Adjusting the biaxial strain in the (100) plane to set the volume per atom of ZrGeO4 (Pmn2_1)

We sought the biaxial strain in the (100) plane at which ZrGeO4 (Pmn2_1) had a volume per atom of 11.012 Å³, within 0.030 Å³, and answered the question with MS2 in VASP. No settings other than -1.5, 0, +1.5 and +3 % could be used for the runs.

A first run was made at 0 %. It gave 11.196 Å³.

The value obtained so far was too high. Since stretching a crystal usually gives it more volume, the next run used -1.5 %, which gave 10.992 Å³. With this value inside the tolerance, the search was complete after two runs.